Adjusting the biaxial strain in the (100) plane to reach a wanted volume per atom in AlGaCo2 (P4/mmm)

Exercise: find the biaxial strain in the (100) plane for which the volume per atom of AlGaCo2 (P4/mmm) equals 11.43 Å³ to within 0.01 Å³. We use PBEsol, as implemented in GPAW. The calculations are limited to the settings -0.8, 0, +0.8 and +1.6 %.

A first calculation at 0 % yields 11.49 Å³. We have a value that is too high. It is known that stretching a crystal usually gives it more volume. That points the search toward -0.8 %. With -0.8 % we obtain 11.43 Å³. This lies within the tolerance, so we are done.